**Searching crystals of space group Fm-3m for a target effective hole mass**

Which of 9 crystals of space group Fm-3m has an effective hole mass of 1.28 mₑ, within 0.04 mₑ? Candidates were calculated one after another with LAK in VASP 6.6.1.

The minimum direct gap of each candidate, known from earlier calculations, is listed in the following table.

```json
[
  {"candidate": "Ca2ZrTiO6", "minimum direct gap (eV)": 3.1},
  {"candidate": "Cs2AgSbI6", "minimum direct gap (eV)": 1.7},
  {"candidate": "Sr2TiPbO6", "minimum direct gap (eV)": 2.2},
  {"candidate": "Cs2AgSbBr6", "minimum direct gap (eV)": 2.4},
  {"candidate": "La2ScBiO6", "minimum direct gap (eV)": 0.7},
  {"candidate": "Cs2AgSbCl6", "minimum direct gap (eV)": 2.9},
  {"candidate": "Sr2SnPbO6", "minimum direct gap (eV)": 0.4},
  {"candidate": "Sr2ZrTiO6", "minimum direct gap (eV)": 3.0},
  {"candidate": "Ca2ZrPbO6", "minimum direct gap (eV)": 3.3}
]
```

Among crystals of space group Fm-3m, a larger minimum direct gap has mostly gone with a larger effective hole mass in earlier results. The search was guided by this relation.

We began with Cs2AgSbCl6, whose effective hole mass comes out as 0.45 mₑ. Being too low, the value calls for a larger minimum direct gap. For Ca2ZrPbO6, with 3.3 eV, the result is 1.35 mₑ. From the last two results, a straight line meets the target at a minimum direct gap of roughly 3.3 eV. Among those left, Ca2ZrTiO6 is nearest with 3.1 eV, and its result is 1.27 mₑ. With this result within the tolerance, the crystal meets the target of 1.28 mₑ, and no further candidates were examined.